Which biaxial strain in the (0001) plane gives YAlGaInO6 (R3) a band gap of 3.48 eV, within 0.01 eV? Runs with r2SCAN in the unnamed plane-wave code are used to find it. Runs are available only at -0.5, 0, +0.5 and +1 %.

The search starts at +1 %. The result is 3.34 eV.
The starting setting was the most extreme one available. Its value fell short of the target. Settings on the far side do not exist, so the search moved the other way. With 0 %, the value is 3.48 eV.
No further runs are needed. The tolerance is met.